This search looks for a crystal with a minimum direct gap of 5.56 eV, within 0.30 eV, among 15 crystals that contain fluorine. Each candidate in turn gets an r2SCAN calculation in VASP 6.6.1.

From earlier calculations, the formation energy of every candidate is already known:

| candidate | formation energy (eV/atom) |
|---|---|
| CaPbF4 (R-3m) | -3.44 |
| ThNa2F6 (P-62m) | -3.87 |
| Na5Cl4F (I4/mmm) | -2.14 |
| RbNaF2 (P4/mmm) | -2.76 |
| BiOF (Pbcm) | -1.97 |
| Pb2OF2 (Cmmm) | -1.89 |
| Rb2SiF6 (Fm-3m) | -3.42 |
| HfNF (half-Heusler) | -2.71 |
| SrF2 (fluorite) | -4.26 |
| Cs2PtCl3F3 (Fmm2) | -1.92 |
| SrAgSF (P4/nmm) | -2.28 |
| Y2PF3 (Cmmm) | -3.22 |
| NaMoO3F (P2_1/m) | -2.43 |
| Na3TlF6 (Fm-3m) | -2.47 |
| LiHF2 (R-3m) | -2.49 |

Earlier results for crystals that contain fluorine show that those with a higher formation energy mostly have a smaller minimum direct gap. This guides the choice of the next candidate. We start with Pb2OF2, which gives 2.12 eV. To bring the result up toward the target, we choose a lower formation energy: RbNaF2 with -2.76 eV/atom, giving 5.73 eV. This crystal is the one the search looks for, so the search ends here.